Search for a target density among crystals with the rock-salt structure

This search aims to identify, among 11 crystals with the rock-salt structure, one whose density equals 2.511 g/cm³ within 0.200 g/cm³. The density of each candidate is computed individually with revTPSS in VASP.

The following table lists the candidates with their previously known mean atomic mass.

```
candidate,mean atomic mass (u)
NiSe,68.83
MgS,28.18
SrS,59.84
NiS,45.38
SbTe,124.68
YSb,105.33
YAs,81.91
AsTe,101.26
InN,64.41
YS,60.48
AgCl,71.66
```

Earlier results show a trend for crystals with the rock-salt structure: those with a higher mean atomic mass mostly have a higher density. Candidates are chosen with this in mind.

The search starts with NiS, for which the calculation gives 5.859 g/cm³.

Since the value exceeds the target, the next candidate should have a lower mean atomic mass. The calculation for MgS, whose mean atomic mass is 28.18 u, gives 2.646 g/cm³.

This satisfies the tolerance, so the crystal is the one sought. The search required two runs in total.